There are 12 single layers to choose from, and the target is an electron affinity of 4.434 eV, within 0.090 eV. Each candidate gets its own PBE0@PBE calculation in GPAW 26.7.0. The structures themselves come from an earlier relaxation with PBE+D3(BJ).

For every candidate, the band gap is known from previous calculations:

```
candidate,band gap (eV)
Zr2HfSe6,1.91
InSe,3.01
CdCl2,6.03
ZrHfSe2S2,2.11
AgSbBr4,3.45
PtSnS4,2.75
BiSb3Te4Se2,1.60
HfSn2Se6,1.68
YIO,5.31
TaIrS4,1.97
NaGeI3,4.37
Bi2Te2S,2.14
```

For single layers, earlier calculations suggest that the electron affinity is mostly smaller when the band gap is larger. The choice of candidates follows that trend.

To begin, TaIrS4 is calculated. Its electron affinity is 4.675 eV.

Too high, then. Next is Bi2Te2S, whose band gap of 2.14 eV is larger, and it yields 3.994 eV.

Since the value is below the target, ZrHfSe2S2 follows, its band gap of 2.11 eV being smaller. It returns 4.506 eV.

That matches the target of 4.434 eV, so this crystal is the one sought.